Searching over the biaxial strain in the (0001) plane for a wanted in-plane stress in InAlN2 (P3m1)

We look for the biaxial strain in the (0001) plane that brings the in-plane stress of InAlN2 (P3m1) to -5.35 GPa (tolerance 0.50 GPa), calculating with LDA in VASP. Calculations can be done at -1.5, -0.75, +0.75 and +1.5 % and at no other setting.

A first run at +0.75 % comes out at 2.44 GPa. We are too high at the moment. Since more stretching needs more tensile stress, -1.5 % is the sensible next step. It comes out at -5.21 GPa. Close enough to the target of -5.35 GPa. The search ends after two runs.